Our task is to find the biaxial strain in the (001) plane for which the volume per atom of PdPb2 (I4/mcm) comes to 23.823 Å³, allowing a deviation of 0.020 Å³. The calculations are done with r2SCAN in VASP. Only a fixed set of settings is available for the runs, namely -1, -0.5, 0, +0.5 and +1 %.

Our first calculation is at 0 %. The result is 23.704 Å³. The result so far is too low. Since stretching a crystal usually gives it more volume, the next setting should lie on the side that corrects this, so we ran +1 %, which gave 23.947 Å³. Drawing a straight line through the last two results, we expect the target near +0.49 %. We take the closest setting we can, +0.5 %, and get 23.821 Å³. The value is within the tolerance, which completes the search after three runs.